It is to be determined at which strain along [001] under uniaxial stress the transverse strain of Ni4SiGe3 (Pmn2_1) is 0.97 %, with a tolerance of 0.10 %. LDA calculations in CP2K are used for this. Calculations can be carried out only at the following settings: -3, -1.5, +1.5 and +3 %.

A first run was made at +1.5 %, giving -0.44 %. Because a crystal that is stretched in one direction usually shrinks across it, a value that is too low indicates on which side the next setting should lie. The run is therefore made with -3 %. It gives 1.01 %. As the target is reached within the tolerance, the search is stopped. Two runs were made in all.